The task is to find, among 12 crystals that contain oxygen, one with a density of 5.0 g/cm³ within 0.2 g/cm³. Candidates are calculated one by one with PBEsol in the unnamed code.

Known values of the mean atomic mass for all candidates:

```
candidate,mean atomic mass (u)
CaTiO3 (P4mm),27
PbSb2O6 (R3),61
SrHf2PbO6 (P4mm),75
Li4ZrCO6 (C2),19
Zr2SnPbO6 (P4/mmm),60
AlGaAg2O4 (P-3m1),47
GaBO3 (R-3c),26
La4SnPb3O4 (I4mm),113
Cd2SO (P4/mmm),68
NaBiO3 (R-3c),56
Lu2NbVO8 (I-4),52
Zn2SO (Pmc2_1),45
```

For crystals that contain oxygen, earlier results link a higher mean atomic mass to a higher density in most cases. The choice of the next candidate follows this trend. First comes AlGaAg2O4. Its density is 6.8 g/cm³. The value is too high. With a lower mean atomic mass of 19 u, Li4ZrCO6 is next and gives 2.9 g/cm³. Drawing a straight line through the last two results gives a mean atomic mass of about 34 u. CaTiO3, with 27 u, lies nearest and yields 3.9 g/cm³. A linear estimate from the last two results points to a mean atomic mass of about 36 u. The closest remaining candidate is Zn2SO, at 45 u, which gives 4.9 g/cm³. The result lies within the tolerance, so this crystal is the one sought. The search took four runs.